## Which biaxial strain in the (100) plane gives ZrTaNb4N6 (C2/m) the desired density

For ZrTaNb4N6 (C2/m), we search for the biaxial strain in the (100) plane that gives a density of 9.081 g/cm³ within 0.010 g/cm³. The runs use r2SCAN in VASP 6.6.1. Calculations are available only at -1, 0, +1 and +2 %.

A first run at 0 % yields 9.172 g/cm³. The value so far is too high. Since stretching a crystal usually lowers its density, the next run uses +2 %. It gives 8.994 g/cm³.

Drawing a straight line through the last two results points to about +1.0 %. At the nearest setting, +1 %, the result is 9.082 g/cm³. The tolerance is met, and the search ends here.